This problem asks for the biaxial strain in the (10-10) plane that brings the density of Si4SnC5 (R3m) to 4.134 g/cm³, within 0.010 g/cm³. Each run is a PBEsol calculation in VASP 6.6.1. Calculations can be carried out only at the following settings: -1.5, -0.75, 0, +0.75 and +1.5 %.

The search begins at 0 %, where the result is 4.241 g/cm³. It is known that stretching a crystal usually lowers its density. As the value so far is too high, the next setting lies on the side this indicates, and the run at +0.75 % gives 4.190 g/cm³. A linear estimate from the last two results places the target at about +1.57 %. The closest setting available, +1.5 %, gives 4.139 g/cm³. The target is thus met within the tolerance, and the search concludes after three runs.